### Finding the biaxial strain in the (001) plane that gives La2TeO2 (I4/mmm) a set density

Using PBEsol in VASP, we searched for the biaxial strain in the (001) plane giving a density of 6.61 g/cm³ for La2TeO2 (I4/mmm), to within 0.02 g/cm³. Only the settings 0, +1.5, +3 and +4.5 % were accessible to the calculations.

Starting at +4.5 %, we obtained 6.40 g/cm³. The result so far was too low. It is known that stretching a crystal usually lowers its density, so +3 % was chosen next and gave 6.50 g/cm³. Following a straight line through the previous two runs to about +1.3 %, we ran at the nearest setting, +1.5 %, and obtained 6.61 g/cm³. This met the target of 6.61 g/cm³ within the tolerance after three runs in total.